At what pressure does the density of LaSb (rock salt) reach 6.48 g/cm³, within 0.01 g/cm³? Calculations with AM05 in VASP answer this. The choice of setting is limited to 0, 0.5, 1 and 2 GPa.

Start at 0 GPa. This gives 6.42 g/cm³. The value so far is too low. Since pressure raises the density, the next setting is 1 GPa. It gives 6.54 g/cm³. The linear estimate from the last two runs is about 0.50 GPa. We take 0.5 GPa, the nearest available, and obtain 6.48 g/cm³. This meets the target, 6.48 g/cm³, within the tolerance. The search took three runs.